## Searching among crystals that contain germanium for a crystal with a prescribed minimum direct gap

Which of 9 crystals that contain germanium has a minimum direct gap of 0.427 eV, to within 0.100 eV? To answer this, the minimum direct gap is calculated candidate by candidate with LDA, using CP2K 2026.2. All calculations start from crystal structures that had been relaxed beforehand with PBE.

The following table lists the mean atomic mass of each candidate, which is already known.

```
candidate     structure  mean atomic mass (u)
Si2GeN4             R3m                 26.40
ZrGeTe4          Cmc2_1                112.38
Al4SiGeS10       Pmn2_1                 33.08
GeC4                R3m                 24.13
Ge2Sn2Te3S           Cm                 99.69
SiGe        zinc blende                 50.36
Mg3CdGe4O8           Pm                 37.74
Si2GeN4              Cc                 26.40
Zr2SiGeO8           I-4                 34.26
```

For crystals that contain germanium, earlier results indicate that a higher mean atomic mass mostly comes with a smaller minimum direct gap, so the next candidate is picked accordingly.

1. The first candidate is Si2GeN4 (Cc), for which the minimum direct gap comes out as 3.383 eV.
2. Since the result lies above the target, we turn to a crystal with a higher mean atomic mass, namely ZrGeTe4 at 112.38 u. It gives 0.492 eV.

With this value inside the tolerance, the crystal sought has been found, and the search ends after two runs.